**Identification among crystals of space group Cm of a crystal with a given minimum optical phonon frequency**

The aim is to identify, among 15 crystals of space group Cm, one whose minimum optical phonon frequency equals 104.47 cm⁻¹ within 3.00 cm⁻¹. Each candidate is calculated separately in UPET using PET-OMat-S.

The table below shows the bulk modulus of each candidate, as obtained in earlier calculations.

| candidate | bulk modulus (GPa) |
|---|---|
| Al3Ga2As3P2 | 69.3 |
| Al3Ga3Bi2N4 | 89.8 |
| Ge5SnTe4Se2 | 30.1 |
| Co3NiRuSi10 | 156.5 |
| CoNiPt2 | 186.0 |
| AlIn5P2N4 | 93.7 |
| SrMg2Al2 | 36.1 |
| MgCu5S6 | 75.2 |
| ZrTa2W3C6 | 307.2 |
| Al4GaAsP4 | 77.9 |
| Mg5SeS4 | 52.2 |
| ScAl3Ga2N6 | 170.5 |
| Al3NiCu3 | 131.3 |
| In5As3P2 | 51.9 |
| In4BSb5 | 43.3 |

For crystals of space group Cm, previous results show a tendency for the minimum optical phonon frequency to be higher where the bulk modulus is higher. This is used to guide the search.

The first candidate is In4BSb5, whose minimum optical phonon frequency comes out as 33.34 cm⁻¹.

Too low. The search turns to ScAl3Ga2N6, whose bulk modulus of 170.5 GPa is higher, and finds 142.58 cm⁻¹.

A straight line through the last two results puts the target at a bulk modulus of about 126.1 GPa. Among the remaining candidates, Al3NiCu3 comes nearest, with 131.3 GPa, and it gives 102.58 cm⁻¹.

The result is within the tolerance, and the search ends with this crystal.